Which pressure gives Ga2InAs3 (Imm2) a change in volume per atom of -2.114 % within 0.100 %? Calculations with PBEsol in GPAW answer this. Calculations are available only at 0.5, 1, 1.5 and 2 GPa.

A first calculation at 2 GPa returns -2.831 %.

At the end of the range, the first run fell short of the target. That leaves the settings on one side only. With 1.5 GPa, the result is -2.169 %.

This is within the tolerance, so the search ends after two runs.